### Finding the strain along [001] under uniaxial stress at which ZnCdSe2 (P-4m2) reaches a given volume per atom

At which strain along [001] under uniaxial stress does ZnCdSe2 (P-4m2) have a volume per atom of 25.133 Å³, within 0.007 Å³? The calculations below, done with PET-OMAD-S in UPET, answer this. Runs are possible only at -3, -2, -1 and 0 %.

The first setting is -1 %. The result is 25.079 Å³. The value so far is too low. Since stretching a crystal usually gives it more volume, the next run was 0 %, which gave 25.128 Å³. This meets the target of 25.133 Å³ within the tolerance, and the search stops after two runs.